Our target is an ionisation energy of 4.8 eV, with a tolerance of 0.1 eV, somewhere among 12 sheets that contain gallium. We calculate the candidates one by one with r2SCAN+D3(BJ) in VASP 6.6.1. Earlier calculations have already provided the band gap of these candidates. They are listed here.

```json
[
  {"candidate": "Ga3In3Se4S2", "form": "single layer", "band gap (eV)": 2.07},
  {"candidate": "Ga2Se5", "form": "single layer", "band gap (eV)": 1.74},
  {"candidate": "GaTeCl", "form": "2 layers", "band gap (eV)": 2.62},
  {"candidate": "Ga2NiS4", "form": "single layer", "band gap (eV)": 1.16},
  {"candidate": "Ga2SeS", "form": "single layer", "band gap (eV)": 2.68},
  {"candidate": "Ga3InSe4", "form": "2 layers", "band gap (eV)": 1.77},
  {"candidate": "Ga2In4TeSe5", "form": "single layer", "band gap (eV)": 1.52},
  {"candidate": "GaIn5Se4S2", "form": "2 layers", "band gap (eV)": 1.54},
  {"candidate": "GaS", "form": "parallel, S over Ga", "band gap (eV)": 2.42},
  {"candidate": "GaSe", "form": "parallel, Se over Se", "band gap (eV)": 2.21},
  {"candidate": "GaInS3", "form": "2 layers", "band gap (eV)": 2.50},
  {"candidate": "GaIn5Te3Se3", "form": "single layer", "band gap (eV)": 1.90}
]
```

Among sheets that contain gallium, a larger band gap has mostly gone with a higher ionisation energy in earlier results, and the search uses this to choose the next candidate.

1. We start with Ga2SeS, which gives 6.2 eV.
2. The target lies below this result, so the search continues with Ga2In4TeSe5, which has a smaller band gap of 1.52 eV. It yields 5.7 eV.
3. That is too high, so the next candidate has a smaller band gap: Ga2NiS4, with 1.16 eV. It gives 4.8 eV.

That settles it after three runs: this crystal is the one we were looking for.